The question is at which biaxial strain in the (0001) plane the density of Sn3Te2Se (P-3m1) comes to 6.404 g/cm³, within 0.007 g/cm³. The runs use r2SCAN in VASP. Calculations can be done at -2.25, -1.5, -0.75 and 0 % and at no other setting.

At 0 %, the first run gives 6.284 g/cm³. The value so far is too low. Since stretching a crystal usually lowers its density, the next setting is -1.5 %. It gives 6.383 g/cm³. The direction was right. The next run is at -2.25 %, further along. Result: 6.420 g/cm³. The search ends without a match. The target 6.404 g/cm³ lies between the results for -2.25 % and -1.5 %. These are neighbouring settings. Both results miss the tolerance. Setting -2.25 % comes closest, at 6.420 g/cm³. Linear interpolation gives about -1.93 %.